We want the pressure at which Al (fcc) has a bulk modulus of 104.89 GPa, to within 2.00 GPa. The runs below use PET-OMAD-S in UPET. Keep in mind that the calculations are available at 0, 2.5, 5 and 10 GPa and at no other settings.

Run 1 is at 0 GPa and yields 81.56 GPa. We began at the edge of the range of settings, and the value fell short. The search can only continue on the remaining side, and the next candidate is 2.5 GPa, giving 87.53 GPa. A linear estimate from the last two runs puts the target near 9.8 GPa. We run at 10 GPa, the closest available setting, and get 119.50 GPa. Drawing a straight line through the last two results, the target falls at about 6.6 GPa. The nearest setting we can use is 5 GPa. It gives 105.38 GPa. That meets the target within the tolerance, which ends the search after four runs.